A worked example: the volume per atom of Mo2C (Pbcn) as a function of the biaxial strain in the (001) plane

In this example, the question is at which biaxial strain in the (001) plane the volume per atom of Mo2C (Pbcn) reaches 12.408 Å³, within 0.020 Å³. To answer it, we run calculations with PBEsol in SIESTA 5.4.2. For this question, the allowed settings are 0, +1, +2 and +3 %. A run at any other setting is not possible.

At 0 %, the first run comes out at 12.255 Å³. So far the value is too low. Since stretching a crystal usually gives it more volume, the next setting should lie on the side this points to, so we try +1 %. It gives 12.401 Å³. That is within the tolerance of the target, so the search is finished.